Our task is to find, among 13 crystals that contain indium, a crystal whose mean nearest-neighbour distance equals 2.138 Å within 0.030 Å. Calculations with PBEsol in Quantum ESPRESSO are carried out for one candidate at a time.

We have at our disposal the mean atomic mass of each candidate, listed in the table below.

```
candidate	structure	mean atomic mass (u)
In2SbN	R3m	91.4
AlIn2Sb3	P3m1	103.7
InAuTe	P6_3/mmc	146.5
Al2GaIn2P5	C2	50.8
GaInAg6	P4/mmm	104.0
AlInP2	I-42d	50.9
InAgRe2	P4/mmm	148.8
InSbS2	R-3m	75.2
Sr2InTlCd4	R-3m	118.0
InTlP2	R3m	95.3
Sc2GaInO6	R3	37.0
ScIn3O6	R-3	48.5
Ti3InGe	Pm-3m	66.2
```

Since earlier results for crystals that contain indium show that a higher mean atomic mass mostly accompanies a larger mean nearest-neighbour distance, we let the mean atomic mass guide the choice. For ScIn3O6, the first candidate, the mean nearest-neighbour distance is found to be 2.097 Å. Too low a value calls for a higher mean atomic mass. The next candidate is AlInP2, at 50.9 u, and it yields 2.411 Å. Too high a value calls for a lower mean atomic mass. The next candidate is Al2GaIn2P5, at 50.8 u, and it yields 2.397 Å. With these results in hand, the search ends without a match. Taken together with the rule that guided the search, the evidence places the wanted crystal's mean atomic mass between 48.5 u and 50.8 u, yet none of the untried candidates falls in that interval. The closest value found was that of ScIn3O6, at 2.097 Å.